Finding the pressure that gives AlInSbP (Pmm2) a target lattice parameter c

This search aims to find the pressure at which AlInSbP (Pmm2) attains a lattice parameter c of 6.012 Å, to within 0.003 Å, using AM05 calculations in SIESTA. Runs were possible at 0, 0.5, 1 and 2 GPa and at no other settings, which limits the question to these points.

The search opens with a run at 0.5 GPa, which gives 6.029 Å. The value so far was too high. Because pressure usually shortens the lattice parameters, the next run used 1 GPa, which gave 6.012 Å. This lies within the tolerance, so the search ends here.